Which of 13 films that contain germanium gives an ionisation energy of 6.484 eV? We accept results within 0.100 eV. Calculations use PBE in CP2K, one candidate at a time. Structure relaxation was done separately, with LDA.

We already have band gaps for all candidates from earlier calculations. They are listed below.

\begin{tabular}{lrrr}
\hline
candidate & crystal structure & film & band gap (eV) \\
\hline
Mg4SiGe(101) & P4/mmm & 14.5 Å & 0.343 \\
MgGeO3(11-20) & R-3 & 4.9 Å & 2.792 \\
CsCuGeCl6(111) & – & 11 Å, Cu at the surface & 0.157 \\
Ga2GeTe(11-20) & R3m & 8.3 Å & 0.562 \\
Ge3N4(0001) & P6\_3/m & 4.6 Å & 0.494 \\
Si2GeN4(010) & P2\_1/m & 5.9 Å & 1.679 \\
GeSn(10-10) & wurtzite & 7.4 Å, H-capped & 0.899 \\
CsAgGeCl6(111) & – & 11 Å, Ag at the surface & 1.595 \\
Cs2GeCl6(111) & – & 11 Å, Cs at the surface & 2.298 \\
Si2GeC(11-20) & P3m1 & 3.4 Å & 0.620 \\
Si3Ge2C(100) & I-4m2 & 3.6 Å & 0.197 \\
CsLiGeCl6(111) & – & 11 Å, Li at the surface & 1.940 \\
ZnGeAs2(110) & I-42d & 4.0 Å & 1.036 \\
\hline
\end{tabular}

The choice is guided by earlier results for films that contain germanium. They show that a larger band gap mostly comes with a higher ionisation energy.

1. For MgGeO3(11-20), the first candidate, we get 6.793 eV.
2. Since the value is too high, we look for a smaller band gap. Cs2GeCl6(111) has 2.298 eV. It gives 6.526 eV.

This crystal meets the target of 6.484 eV within the tolerance. We stop here, after two runs.